Using VASP with PBE0, candidates among 13 crystals of space group P3m1 that contain sulfur are calculated one by one until one has a minimum direct gap of 2.9 eV, within 0.1 eV. Before these calculations, all structures had been relaxed using PBEsol. Known mean atomic masses of the candidates:

```
candidate,mean atomic mass (u)
CdHgTeS,118.2
CdHgS2,94.3
MgCd2TeS2,73.5
CdHgSeS,106.0
Cd3HgTe2SeS,113.0
Ga2CS,45.9
Cd4TeSe2S,95.9
Zn2TeS,72.6
ZnHgTeS,106.4
ScCuS2,43.2
Cd2Pb2SeS3,101.8
Zn3HgTe2SeS,95.4
ZnCd2SeS2,72.2
```

Guide for the choice: in earlier results for crystals of space group P3m1 that contain sulfur, a higher mean atomic mass mostly comes with a smaller minimum direct gap.

The first calculation, for CdHgTeS, gives 0.6 eV.

To bring the value up, Ga2CS is chosen (mean atomic mass 45.9 u, lower). Result: 3.1 eV.

Since the value is too high, a crystal with a higher mean atomic mass is chosen next. This is ZnCd2SeS2, with 72.2 u, and it gives 2.9 eV.

That matches. Search done after three runs.